Here the task was to find, among 9 crystals of space group C2, a crystal with an effective electron mass of 0.335 mₑ (tolerance 0.050 mₑ). We worked through them one by one with LDA calculations in VASP 6.6.1. Before any of this, the crystal structures had been relaxed with PBE.

Earlier calculations had already given us the minimum direct gap of all the candidates. They are listed here.

| candidate | minimum direct gap (eV) |
|---|---|
| ScInSi2O7 | 3.33 |
| Si3Se2O4 | 2.46 |
| SrAg4PbO4 | 1.91 |
| Sn3Se2O4 | 0.74 |
| ScGaSi2O7 | 3.88 |
| YScSi2O7 | 4.68 |
| ScAlSi2O7 | 4.50 |
| Si3Ge3N8 | 2.70 |
| Ge3Se2O4 | 1.03 |

The choice was guided by earlier results for crystals of space group C2, where those with a larger minimum direct gap mostly also had a larger effective electron mass. First up was Sn3Se2O4. Its effective electron mass was 0.254 mₑ. Since the result was below the target, we moved to a larger minimum direct gap and took Ge3Se2O4 (1.03 eV), which gave 0.303 mₑ. So this crystal was the one, and the search ended.